**Search among crystals that contain oxygen for a set density**

Which of these 12 crystals that contain oxygen has a density of 7.6 g/cm³, within 0.1 g/cm³? We calculate the density one candidate at a time, using r2SCAN in VASP 6.6.1.

The table lists the known mean atomic mass of each candidate.

| candidate | structure | mean atomic mass (u) |
|---|---|---|
| BSbO4 | P3_121 | 33 |
| CsNbO3 | Amm2 | 55 |
| ZrNb3O8 | Cmmm | 41 |
| MgCd2NiO4 | P3m1 | 46 |
| Ba2O3 | I4_1md | 65 |
| Sr2TaInO6 | Fm-3m | 57 |
| KScHf2O6 | Pmm2 | 54 |
| KCaZrTaO6 | F-43m | 45 |
| La2MgGeO6 | P4/mmm | 47 |
| SrPbO3 | Imma | 69 |
| Zr2HfTiO8 | C222 | 45 |
| KSrGeO3F | P-6m2 | 38 |

Earlier results for crystals that contain oxygen show that a higher mean atomic mass mostly goes with a higher density. This guides the choice.

Start: La2MgGeO6, with a density of 6.7 g/cm³. Too low. Next is a crystal with a higher mean atomic mass: CsNbO3, at 55 u. It gives 5.1 g/cm³. The result for CsNbO3 moved away from the target, against the rule of thumb. The mean atomic mass does not decide alone. The search continues. Being too low, this led us to a candidate with a higher mean atomic mass, namely SrPbO3 (69 u), for which the calculation gives 7.6 g/cm³. The target was 7.6 g/cm³. This crystal meets it, so the search stops.